This section searches 9 crystals that contain bromine for a crystal with a band gap of 1.118 eV, to within 0.100 eV. Each candidate in turn is calculated in VASP 6.6.1 with PBE+rVV10L. For the structures themselves, a prior relaxation with PBE was used. As a guide, the known mean atomic mass of each candidate is collected in the table that follows.

| candidate | structure | mean atomic mass (u) |
|---|---|---|
| Sc2PBr2Cl | Pmmm | 52.69 |
| LiAg3Br4 | C2/m | 81.27 |
| Rb3Na2Br5 | I4/mmm | 70.19 |
| K2IBr | P4/mmm | 71.25 |
| CsTlHBr | P4mm | 104.55 |
| Sc2PBr3 | P4/mmm | 60.10 |
| CsTlBrF | P4mm | 109.05 |
| Sc2PBrCl2 | P4/mmm | 45.28 |
| CsTlIBr | P4/mmm | 136.02 |

Previous results for crystals that contain bromine indicate that a higher mean atomic mass mostly comes with a larger band gap. Candidates are chosen with this in mind.

For CsTlHBr, the first candidate, the calculation gives 1.729 eV. Above the target as it is, this result calls for a crystal with a lower mean atomic mass. The choice falls on LiAg3Br4, with 81.27 u, which gives 1.172 eV. With this result inside the tolerance, the search among the crystals stops here.